Here we search for the strain along [110] under uniaxial stress that gives CdPbF4 (P4/mmm) a band gap of 2.89 eV, with a tolerance of 0.01 eV, by running PBE calculations in VASP. Runs are available at -1.5, 0, +1.5 and +3 % and at no other settings.

To begin, we try 0 %. The result is 2.93 eV. That is too high. With one run we cannot yet tell which way to go, so we try +3 % next and get 2.84 eV. Drawing a straight line through the last two results, we expect the target near +1.3 %. We run at +1.5 %, the closest setting we can use, and get 2.89 eV. This is within the tolerance of the target, so the search ends here after three runs.